Among 15 crystals of space group P3m1, I look for one whose density of states near the Fermi level is 0.42 states/eV per atom within 0.02 states/eV per atom. Each candidate gets its own PBEsol calculation in SIESTA. From earlier calculations I already have the volume per atom for every candidate:

\begin{tabular}{lr}
\hline
candidate & volume per atom (Å³) \\
\hline
AlInSbN & 21.74 \\
CoRhBiAs & 17.24 \\
ZrNb2WN4 & 10.69 \\
GaBSbAs & 19.89 \\
CoNiMo & 12.11 \\
NbW2CN2 & 10.43 \\
AlBiAsP & 27.72 \\
TaNbC & 13.73 \\
InCuAuSn & 20.27 \\
NbMo2CN2 & 10.33 \\
TiNbN2 & 12.41 \\
In2Cu2Bi & 20.99 \\
Ga2SbP & 24.69 \\
NbCr2CN2 & 8.98 \\
GaCuSe2 & 22.50 \\
\hline
\end{tabular}

Earlier results for crystals of space group P3m1 show that those with a larger volume per atom mostly have a smaller value of density of states near the Fermi level. I use this to choose the next candidate.

I start with TaNbC, which gives 0.30 states/eV per atom. Too low, so I move to a smaller volume per atom and pick ZrNb2WN4 (10.69 Å³). The result is 0.41 states/eV per atom. With this crystal the search is complete after two runs.